The question is which of 11 sheets that contain sulfur has a minimum direct gap of 1.248 eV, within 0.060 eV. The minimum direct gap is calculated with PBE+D4 in CP2K 2026.2, one candidate at a time.

The following table gives the mean nearest-neighbour distance of the candidates. These values come from earlier calculations.

```
candidate,form,mean nearest-neighbour distance (Å)
In4TeSe2S,single layer,2.649
GaS,3 layers,2.341
Ga2SeS,single layer,2.410
Ga4TeSe2S,single layer,2.453
Ga2Bi2Te2SeS3,single layer,2.645
In2S3,single layer,2.503
Bi4Te2Se3S,2 layers,2.938
GaTlSeS,single layer,2.541
Al4TeSe2S,single layer,2.435
InS,single layer,2.541
GaInSeS,single layer,2.516
```

Among sheets that contain sulfur, a larger mean nearest-neighbour distance mostly goes with a smaller minimum direct gap. Earlier results show this. The search uses it as a guide.

1. First, GaS is tried. Its minimum direct gap is 1.889 eV.
2. Too high. The next pick is GaInSeS, whose mean nearest-neighbour distance is larger, at 2.516 Å. It gives 1.259 eV.

This crystal is the one sought. The search ends after two runs.